### Finding a crystal with a chosen ionisation energy among films that contain magnesium

We search 10 films that contain magnesium for an ionisation energy of 4.30 eV, allowing 0.10 eV either way. One candidate at a time, the ionisation energy is calculated with PBE in CP2K. From earlier calculations, we already know the band gap of each candidate. The table below lists these values.

```
candidate         crystal structure                    film  band gap (eV)
MgSiAs2(010)                 Pna2_1                  12.6 Å          1.415
MgSiO3(100)                    C2/m                  18.9 Å          4.373
MgPbSeS(11-20)                  R3m                   4.0 Å          2.496
Mg4ZnO5(001)                   Immm                  22.6 Å          1.742
Sr2MgB2O6(100)                 C2/m                   8.0 Å          3.322
MgZn3O4(010)                     Cm                   8.2 Å          1.685
MgHf2O5(001)                   Cmcm                  10.5 Å          3.720
MgZnF4(100)                       –  13 Å, F at the surface          4.314
Mg2ZnSi3N6(010)                  Cm                   9.2 Å          1.437
Mg3Zn2Sn3O8(100)                  –  8 Å, Sn at the surface          1.287
```

For films that contain magnesium, earlier results point to a simple trend: the band gap and the ionisation energy tend to rise together, so a larger band gap mostly means a higher ionisation energy. That trend guides our choice.

The first candidate is MgZnF4(100), and its ionisation energy comes out at 8.98 eV. That is too high, so next we take a crystal with a smaller band gap: Mg3Zn2Sn3O8(100), whose band gap is 1.287 eV. It gives 4.27 eV. That makes this crystal the one we wanted, and the search is done.